Which biaxial strain in the (0001) plane gives Zn2CdO3 (P3m1) a density of 5.944 g/cm³, within 0.010 g/cm³? We address this with PBE calculations in GPAW. Calculations are available only at -2, -1, 0, +1 and +2 %.

The first run, at 0 %, gives 5.877 g/cm³.

The result to date is too low. The next step follows from the fact that stretching a crystal usually lowers its density. Setting −1 % gives 5.943 g/cm³.

With this result inside the tolerance, the search stops.